The target is a band gap of 1.25 eV, with a tolerance of 0.07 eV. We compute candidates from 9 crystals that contain gallium one after the other, using SCAN+rVV10 in VASP 6.6.1.

The following table gives the known mean atomic mass of each candidate:

<table>
<tr><th>candidate</th><th>structure</th><th>mean atomic mass (u)</th></tr>
<tr><td>Ga2Te5</td><td>I4/m</td><td>111.06</td></tr>
<tr><td>GaInTe3</td><td>Cmc2_1</td><td>113.47</td></tr>
<tr><td>Al2GaAs3</td><td>Imm2</td><td>58.08</td></tr>
<tr><td>GaSe</td><td>R3m</td><td>74.35</td></tr>
<tr><td>GaInO3</td><td>Cmc2_1</td><td>46.51</td></tr>
<tr><td>Li2GaRh</td><td>F-43m</td><td>46.63</td></tr>
<tr><td>MgGaInO4</td><td>R3m</td><td>38.98</td></tr>
<tr><td>MgGaInS4</td><td>R3m</td><td>48.16</td></tr>
<tr><td>MgGaInSe4</td><td>R3m</td><td>74.96</td></tr>
</table>

Among crystals that contain gallium, a higher mean atomic mass has mostly gone together with a smaller band gap in earlier results, and the search makes use of this.

We begin with MgGaInSe4 and find 0.22 eV. Since the result is too low, we go to a lower mean atomic mass: MgGaInO4, at 38.98 u, gives 2.67 eV. A straight line through the two latest results points to a mean atomic mass near 59.83 u. Of the candidates left, Al2GaAs3 (58.08 u) fits best. It gives 1.67 eV. A straight line through the last two results puts the target at a mean atomic mass of about 66.10 u. Among the remaining candidates GaSe comes nearest (74.35 u), and it gives 1.20 eV. This crystal is the one the search looks for, and the search ends after four runs.